To settle which biaxial strain in the (0001) plane yields a minimum direct gap of 3.887 eV for AlBN2 (R3m), within 0.006 eV, a series of WC calculations was run in Quantum ESPRESSO. All values refer to crystal structures that were relaxed beforehand with r2SCAN. Runs are available at -2, -1, 0, +1 and +2 % and at no other settings.

The search begins at 0 %, where the result is 3.922 eV. Since the value is too high and the direction is not yet known, a second run is made at −1 %. It yields 3.884 eV. With that, the target of 3.887 eV is met within the tolerance, and two runs turned out to be enough.